## Search over biaxial strain in the (001) plane for a chosen volume per atom of FeRu (P4/nmm)

This section searches for the biaxial strain in the (001) plane at which FeRu (P4/nmm) has a volume per atom of 12.12 Å³, within 0.02 Å³. The runs use PBEsol in VASP. The data set covers -1.5, 0, +1.5 and +3 % and no intermediate settings.

At +3 %, the starting run gives 12.39 Å³. So far the result is too high, and stretching a crystal usually gives it more volume. This points to +1.5 % as the next setting. It gives 12.25 Å³. Drawing a straight line through the last two results puts the target near +0.1 %. The closest setting on offer, 0 %, gives 12.11 Å³. This is within the tolerance, so the search ends here.